The aim is to find, among 12 crystals that contain sulfur, a crystal whose band gap is 4.1 eV to within 0.1 eV. Candidates are calculated one after another using GLLB-SC in GPAW. The crystal structures had been relaxed beforehand with PBEsol.

Each candidate is listed below together with its known mean atomic mass.

| candidate | structure | mean atomic mass (u) |
|---|---|---|
| ZnCd3S4 | P3m1 | 66.36 |
| BiS2 | C2/m | 91.03 |
| BaS | rock salt | 84.70 |
| ZrSn3S8 | R-3m | 58.65 |
| BeS | wurtzite | 20.54 |
| Mg3Zn6Cd3Se11S | P31m | 70.97 |
| TiSnS4 | I-4 | 49.14 |
| MgPbSeS | R3m | 85.63 |
| HgPb4SeS4 | Cm | 123.66 |
| Mg3Cd3Se2S4 | Cm | 58.03 |
| MgZn5S6 | P31m | 45.30 |
| CdPbS2O6 | Pm | 47.97 |

Earlier results for crystals that contain sulfur show that those with a higher mean atomic mass mostly have a smaller band gap. This relation guides the choice of the next candidate.

1. Mg3Cd3Se2S4 is calculated first. Its band gap is 1.5 eV.
2. The result is too low, so a crystal with a lower mean atomic mass is taken next: BeS, with a mean atomic mass of 20.54 u. It gives 5.6 eV.
3. On a linear estimate from the last two results, a mean atomic mass of roughly 34.26 u is required. The nearest remaining candidate is MgZn5S6, at 45.30 u, which yields 4.1 eV.

This candidate satisfies the target within the tolerance, which completes the search after three runs.